I looked for a crystal among 8 crystals of space group I4/mmm with a transverse speed of sound of 2.05 km/s, give or take 0.06 km/s. Each candidate was calculated in turn with PET-OMAD-S in UPET.

The table below gives the volume per atom of each candidate, taken from earlier calculations.

```
candidate  volume per atom (Å³)
Ca2ZnH6                   9.619
VAl3                     14.393
BePd2                    12.139
Sn4PbS5                  24.040
YOs2Si2                  16.403
Hf2TiN3                  10.796
TaAl2Ru                  15.061
Na2HgO2                  15.442
```

In earlier results for crystals of space group I4/mmm, the transverse speed of sound is mostly lower when the volume per atom is larger. This trend guides the choice. I started with BePd2, which gives 2.65 km/s. Above the target, so I went to a larger volume per atom. Na2HgO2 (15.442 Å³) gives 2.16 km/s. The linear estimate from the last two points gives a volume per atom of about 16.183 Å³. Of the remaining crystals, YOs2Si2 comes closest at 16.403 Å³, with 2.71 km/s. YOs2Si2 did not follow the rule of thumb and moved away from the target, so volume per atom alone does not decide it. The search goes on. Since the result is above the target, I picked Sn4PbS5, with a larger volume per atom of 24.040 Å³. Its result is 2.08 km/s. That is close enough to 2.05 km/s, so the search ends with this crystal.